Locating the wanted mean nearest-neighbour distance among crystals of space group P4mm

Among 10 crystals of space group P4mm, the workflow seeks one with a mean nearest-neighbour distance within 0.010 Å of 2.474 Å, calculating the mean nearest-neighbour distance with PBEsol in GPAW for one candidate at a time.

The mean atomic mass of each candidate is already known:

| candidate | mean atomic mass (u) |
|---|---|
| Ta2Ge2BiSb | 139.7 |
| Ba3ZrTi2O9 | 49.5 |
| MnCoPdPt | 103.8 |
| CsY2AsC | 79.5 |
| CoAg | 83.4 |
| CrFeNiCu | 57.5 |
| Ge2Sn2Te2SeS | 93.6 |
| NbWSi3Ge | 72.3 |
| MnFeNiPt | 91.1 |
| Li2PbBiP | 92.2 |

Earlier results for crystals of space group P4mm indicate that those with a higher mean atomic mass mostly have a larger mean nearest-neighbour distance, and the search uses this.

The first candidate is Ta2Ge2BiSb, with a mean nearest-neighbour distance of 2.761 Å.

To lower the result, MnCoPdPt is tried, with a lower mean atomic mass of 103.8 u. It gives 2.637 Å.

Linear estimate: mean atomic mass of about 56.6 u. Nearest remaining candidate: CrFeNiCu (57.5 u), giving 2.430 Å.

The linear estimate from the last two results is a mean atomic mass of about 67.3 u. The closest candidate left is NbWSi3Ge, at 72.3 u, which gives 2.637 Å.

After four runs, the search stops with no crystal found. The results and the guiding rule place the required mean atomic mass between 57.5 u and 72.3 u. None of the remaining candidates lies there, and the nearest value obtained is 2.430 Å, for CrFeNiCu.